Search among crystals with the cubic perovskite structure for a crystal with the wanted lattice parameter a

The goal is a lattice parameter a of 4.3030 Å, with a tolerance of 0.0300 Å. We go through 9 crystals with the cubic perovskite structure one at a time and calculate the lattice parameter a with PET-OMAD-S in UPET.

The following table gives the mean atomic mass of the candidates, known before the search.

| candidate | mean atomic mass (u) |
|---|---|
| CaHfO3 | 53 |
| KCdI3 | 106 |
| CaTiO3 | 27 |
| CsCdF3 | 60 |
| HfPbS3 | 96 |
| CsBiO3 | 78 |
| BaSnO3 | 61 |
| RbCaF3 | 37 |
| SrHfO3 | 63 |

Earlier results for crystals with the cubic perovskite structure show that those with a higher mean atomic mass mostly have a larger lattice parameter a. This guides the choice of the next candidate.

First, we calculate BaSnO3 and obtain 4.1258 Å. The result lies below the target. We move to a higher mean atomic mass and take SrHfO3 (63 u), which yields 4.0966 Å. The value for SrHfO3 departs from the target instead of approaching it, so the mean atomic mass alone does not guide the search reliably. Further candidates follow. To bring the result up toward the target, we choose a higher mean atomic mass: CsBiO3 with 78 u, giving 4.3187 Å. That identifies the crystal in question, which ends the search after three runs.